# Exercise: the biaxial strain in the (001) plane that gives KMgH3 (cubic perovskite) a chosen band gap

Find the biaxial strain in the (001) plane at which KMgH3 (cubic perovskite) has a band gap of 2.346 eV, within 0.005 eV. The runs use PBEsol in GPAW. We may compute the crystal at -0.75, 0, +0.75 and +1.5 % and at no other setting.

A first run at 0 % yields 2.388 eV. Too high. A single run does not tell the direction, so we try −0.75 % as well and get 2.422 eV. The last two runs, joined by a straight line, meet the target at about +0.93 %. At +0.75 %, the nearest setting, the result is 2.349 eV. The result meets the target 2.346 eV within the tolerance, so no further run is needed.